Tuning the density of MgNi2Te3 (P6_322) through the biaxial strain in the (0001) plane

To find the biaxial strain in the (0001) plane at which MgNi2Te3 (P6_322) attains a density of 6.952 g/cm³, within 0.008 g/cm³, we performed a series of r2SCAN calculations with VASP 6.6.1. Since runs are possible only at -1.6, -0.8, 0, +0.8 and +1.6 %, the answer is restricted to these values.

An initial calculation at +0.8 % yields 6.914 g/cm³.

It is known that stretching a crystal usually lowers its density. As the current result was too low, this pointed to 0 % as the next setting, and the run there gave 6.956 g/cm³.

This is close enough to the target of 6.952 g/cm³ to fall within the tolerance, which ended the search.

Interpolation between the existing runs indicates that exactly 6.952 g/cm³ corresponds to a setting of about +0.076 %.